For CoPd3Si2Ge2 (Pm), we seek the pressure at which the mean nearest-neighbour distance equals 2.4156 Å within 0.0020 Å, using optB88-vdW calculations in CP2K 2026.2. For reference, the available settings are 0, 3, 6 and 9 GPa, and no others.

The first run, at 0 GPa, gives 2.4285 Å.

A value that is too high calls for a change of setting, and pressure usually brings the atoms closer together. The next choice is 6 GPa, with a result of 2.4049 Å.

A linear estimate based on the two most recent runs points to about 3.3 GPa. Running at the nearest setting, 3 GPa, gives 2.4168 Å.

With this, the target of 2.4156 Å is reached within the tolerance, and no further runs are needed.

The following table gathers these runs in the sequence in which they were performed.

```
pressure (GPa)  mean nearest-neighbour distance (Å)
0                                            2.4285
6                                            2.4049
3                                            2.4168
```